My aim in this section is to find the biaxial strain in the (0001) plane at which HfSe2 (CdI2 type) attains a mean nearest-neighbour distance of 2.6598 Å, to within 0.0009 Å. The calculations were done with r2SCAN+rVV10, using VASP. Calculations are available only at the following settings: -0.75, 0, +0.75 and +1.5 %.

A first calculation at +0.75 % yields 2.6718 Å.

It is known that stretching a crystal usually moves its atoms apart. With the current value too high, this points me towards -0.75 %, where the result is 2.6597 Å.

That is close enough to 2.6598 Å, and the search is complete.